Finding the share of Lu replaced by Sc at which LuMg (CsCl type) reaches a target lattice parameter c

For LuMg (CsCl type), the share of Lu replaced by Sc is sought at which the lattice parameter c equals 6.370 Å to within 0.010 Å. The runs use PBEsol in GPAW. Calculations can be done at 0, 33.3, 66.7 and 100 % and at no other setting.

Starting at 66.7 %, the result is 6.246 Å. The value is too low. Since a single run does not show the direction, a second one follows at 100 % and gives 6.174 Å.

A linear estimate from the last two runs puts the target at about 9 %. The nearest available setting, 0 %, gives 6.376 Å. The result lies close enough to 6.370 Å, so the search stops after three runs.